Which of the crystals that contain copper has the required basal-plane product of resistivity and mean free path

The task is to find which of 13 crystals that contain copper has a basal-plane product of resistivity and mean free path of 5.5 ×10⁻¹⁶ Ω m², within 0.1 ×10⁻¹⁶ Ω m². The basal-plane product of resistivity and mean free path is computed with PBEsol in VASP, one candidate at a time. Previous calculations provide the Fermi velocity for every candidate:

```
candidate,structure,mean Fermi velocity (×10⁵ m/s)
CuAuSnBi,P3m1,8.1
NiCu,P-3m1,2.6
CoCu2Ag,R-3m,4.2
Cu2AgRu,P3m1,4.2
CoCu,P3m1,4.3
CuAgGe2,P-3m1,9.2
NiCu2Ag,R3m,5.4
CoCuPt2,I-4m2,2.6
AlCuPd2,P4/mmm,7.1
InCu2Sn,P-6m2,10.9
CuPd2,I4/mmm,3.1
LiCu2,P6/mmm,9.9
CoNi2Cu,P-6m2,2.8
```

Earlier results for crystals that contain copper show that those with a higher Fermi velocity mostly have a larger basal-plane product of resistivity and mean free path. We use this to guide the choice of the next candidate.

1. First up is CoCu2Ag, with a calculated basal-plane product of resistivity and mean free path of 7.7 ×10⁻¹⁶ Ω m².
2. Since the value is too high, the next choice is CoNi2Cu, whose Fermi velocity of 2.8 ×10⁵ m/s is lower. It yields 5.5 ×10⁻¹⁶ Ω m².

That result is within the tolerance, so this crystal is the one sought.